Adjustment of biaxial strain in the (110) plane to reach the required maximum zone-centre phonon frequency without LO shift of GaBi (zinc blende)

Calculations with PET-MAD-S 1.6 in UPET 0.3.1 were run to find the biaxial strain in the (110) plane that brought the maximum zone-centre phonon frequency without LO shift of GaBi (zinc blende) to 191.7 cm⁻¹ within 0.8 cm⁻¹. Only the settings -3, -2, -1 and 0 % were available for runs.

A first calculation at 0 % returned 186.0 cm⁻¹.

The initial setting was at one end of the range, and the result was too low. All remaining candidates lay on one side of it. The next run used -2 % and gave 196.8 cm⁻¹.

A straight line through the last two runs reached the target at about -1.1 %. The nearest available setting was -1 %, which gave 191.3 cm⁻¹.

This was within the tolerance, and the search ended after three runs.